Which of 13 crystals that contain lithium has a density of 5.294 g/cm³, within 0.200 g/cm³? Candidates were calculated one at a time with MACE-MPA-0+D3(BJ) in MACE 0.3.16.

The mean atomic mass of each candidate was already known and is listed below.

```
candidate          mean atomic mass (u)
KLiSe2 (P6_3/mmc)                 51.00
KLiTa2O6 (R3)                     50.39
Li2SO4 (Fddd)                     15.71
NaLiO (P4/nmm)                    15.31
LiCl (wurtzite)                   21.20
LiTaO3 (P4/mbm)                   47.18
LiLaO2 (P4/mmm)                   44.46
NaLiTaNbO6 (C2)                   39.98
LiIn2CuSe4 (I-4)                  77.00
LiInSe2 (P-4m2)                   69.93
LiCl (rock salt)                  21.20
Li2TaNbO6 (C2/m)                  38.37
Li8SnO6 (P6_3cm)                  18.01
```

The candidates were ordered using earlier results for crystals that contain lithium: in those, a higher mean atomic mass mostly meant a higher density. LiInSe2 came first and gave a density of 4.567 g/cm³. The result was too low. Next came LiIn2CuSe4, with a higher mean atomic mass of 77.00 u, which gave 5.162 g/cm³. Its result matched 5.294 g/cm³ within the tolerance, which made it the crystal looked for.